The biaxial strain in the (010) plane is sought at which Sc2InBN4 (Cm) has a strain normal to the plane of 1.11 % within 0.20 %. Each run is a PBEsol calculation in the unnamed code. The choice of setting is restricted to -1.5, -0.75, +0.75 and +1.5 %.

At -1.5 %, the first result is 2.18 %. So far the value is too high, and a crystal that is stretched in a plane usually gets thinner across it. This points to -0.75 %, which gives 1.03 %. This meets the target within the tolerance, and no further runs are needed.